The task is to determine the strain along [001] under uniaxial stress that brings the volume per atom of ZnSe (zinc blende) to 22.86 Å³ ± 0.01 Å³, by calculations with RPBE+D3 in VASP 6.6.1. Calculations are available only at -2.4, -1.6, -0.8 and 0 %.

Run one is made at 0 % and gives 22.95 Å³.

It is established that stretching a crystal usually gives it more volume. With the value so far too high, the search continues at -0.8 %. The result is 22.90 Å³.

The last two runs, joined by a straight line, meet the target near -1.44 %. Of the available settings, -1.6 % is closest. It gives 22.86 Å³.

This meets the tolerance. The search is complete.